We want to find the biaxial strain in the (0001) plane at which the density of CdCu3SiSnO8 (R3m) reaches 6.01 g/cm³, within 0.01 g/cm³. We answer this with calculations using PET-OMat-S in UPET. Only the following settings are possible for the runs: -3, -2, -1 and 0 %.

The first run is at -2 %. It gives 5.96 g/cm³. The result was too low, so the setting had to change. From physics, stretching a crystal usually lowers its density. This points to -3 %, which gave 6.01 g/cm³. This is within the tolerance, and the search is finished.